### Finding the pressure that gives SrZrSnPbO6 (P4/mmm) a chosen band gap

The task is to find the pressure at which the band gap of SrZrSnPbO6 (P4/mmm) reaches 2.82 eV, within 0.03 eV. We answer this with r2SCAN+rVV10 calculations in VASP. The relaxation of the structures was carried out with PBEsol, before the calculations reported here. Only the settings 0, 2.5, 5 and 7.5 GPa can be used for runs.

Our first setting is 0 GPa. The result is 2.65 eV. With the first result too low and the first setting already at the edge of the range, there is only one direction left to search. Running 2.5 GPa next gives 2.84 eV.

Since this is close enough to 2.82 eV, within the tolerance, no further runs are needed. The search took two runs in total. An interpolation between the runs puts the exact value of 2.82 eV at about 2.24 GPa.